The goal is the pressure that brings the mean nearest-neighbour distance of SiC (zinc blende) to 1.864 Å, within 0.001 Å. We calculate with PBEsol in VASP 6.6.1. A run is possible at 0, 3, 6 and 9 GPa, and at no setting in between or beyond.

Starting at 6 GPa, the calculation gives 1.871 Å. Because the value is too high and pressure usually brings the atoms closer together, the search chooses 9 GPa next. That run returns 1.864 Å. The result is close enough to the target, and no further run is needed.